Screening of crystals of three elements for a specified bulk modulus

Which of 14 crystals of three elements comes to a bulk modulus of 156.91 GPa, within 6.00 GPa, was determined through successive PET-OMat-S+D3(BJ) calculations in UPET, one candidate per run.

The table below lists the candidates together with their mean nearest-neighbour distance, taken from earlier calculations.

```
candidate        mean nearest-neighbour distance (Å)
Al4As3P (R3m)                                 2.4167
KCdP (P4/nmm)                                 2.9232
WMoO4 (P-6m2)                                 2.0559
Si3Sn3N8 (C2)                                 1.8005
PtSnS4 (P2/m)                                 2.4255
Al4P3N (Amm2)                                 2.1398
HgSnSe2 (Cm)                                  2.6627
Ga2InAs3 (P3m1)                               2.4880
Ga4In3Sb7 (R3m)                               2.6936
Si5SnN8 (Pm)                                  1.7519
In2Se2S (P-3m1)                               2.6867
HgPbSe2 (P3m1)                                2.7240
ZrSiC2 (P3m1)                                 1.9832
TaNbSb2 (Cc)                                  2.7733
```

Earlier results for crystals of three elements show that those with a larger mean nearest-neighbour distance mostly have a lower bulk modulus, and this trend guided the choice.

For WMoO4, the first crystal calculated, the bulk modulus is 134.72 GPa.

The result lies below the target, and the search moves to a smaller mean nearest-neighbour distance. For ZrSiC2 (1.9832 Å) the calculation yields 160.23 GPa.

Its result meets the target of 156.91 GPa within the tolerance, which identifies it as the crystal sought.